A search was made among 9 crystals of three elements for an elastic constant C44 of 90.92 GPa, within 5.00 GPa, with each candidate calculated in turn using MACE-MPA-0 in MACE 0.3.16. For each candidate, the volume per atom obtained in earlier calculations is listed in the table that follows.

| candidate | volume per atom (Å³) |
|---|---|
| LuNbC2 (R-3m) | 12.800 |
| Zr3Mn3Sn2 (P-6m2) | 19.533 |
| YAl3O6 (R3) | 9.894 |
| CoPtW6 (P4/mmm) | 15.137 |
| Ta2NbC3 (I4/mmm) | 11.273 |
| Si4SnC5 (P3m1) | 11.645 |
| Cu4TeSe5 (I4/m) | 18.982 |
| Ir2RuSi6 (P-3m1) | 15.572 |
| Al2Ni3Cu3 (R-3m) | 11.922 |

The choice of candidates was guided by earlier results for crystals of three elements, in which the elastic constant C44 was mostly lower where the volume per atom was larger.

Starting with Ta2NbC3, the calculation gave 170.67 GPa. As the value exceeded the target, the next candidate was Ir2RuSi6, whose volume per atom was larger at 15.572 Å³. The result was 8.70 GPa. A linear estimate based on the last two results gave a volume per atom of about 13.390 Å³. The candidate LuNbC2, with 12.800 Å³, was closest and resulted in 149.23 GPa. To lower the result, a candidate with a larger volume per atom was selected, namely CoPtW6 (15.137 Å³). It gave 90.14 GPa. With this result the search was complete, as the crystal met the target.